# Finding a target maximum gap near the Fermi level among tin-doped crystals

The task is to find, among 11 tin-doped crystals, one whose maximum gap near the Fermi level is 2.30 eV within 0.10 eV. The maximum gap near the Fermi level comes from r2SCAN+rVV10 calculations in the unnamed plane-wave code, run for one candidate at a time. Earlier calculations already provide the distance to the site's neighbours of all candidates:

```
candidate   crystal structure                      defect  mean distance to neighbours (Å)
Sc2O3                    C2/m  Sn-doped, cell of 30 atoms                           2.0850
GeS                      Pnma  Sn-doped, cell of 32 atoms                           2.6308
Al2In3N5                  R3m  Sn-doped, cell of 40 atoms                           2.0725
Ga3InTeSe3               P3m1  Sn-doped, cell of 32 atoms                           2.6475
Ga6P5N                     Cm  Sn-doped, cell of 36 atoms                           2.2571
LaAsO4                 I4_1/a  Sn-doped, cell of 24 atoms                           1.9522
SrAlGaS4               P4/nbm  Sn-doped, cell of 28 atoms                           2.5402
ZnO               zinc blende  Sn-doped, cell of 32 atoms                           2.1609
CrCuS2                    R3m  Sn-doped, cell of 28 atoms                           2.6655
BiSbTe2Se                  P1  Sn-doped, cell of 30 atoms                           2.9858
MgGa2O4                  Imma  Sn-doped, cell of 56 atoms                           2.0299
```

Among tin-doped crystals, a larger distance to the site's neighbours has mostly gone with a smaller maximum gap near the Fermi level in earlier results, so the next candidate is chosen accordingly. The search begins with Sn-doped LaAsO4, which gives 4.42 eV. Too high. The next candidate is Sn-doped SrAlGaS4, whose distance to the site's neighbours is larger at 2.5402 Å, and it gives 2.24 eV. This is close enough to 2.30 eV, and the search ends here after two runs.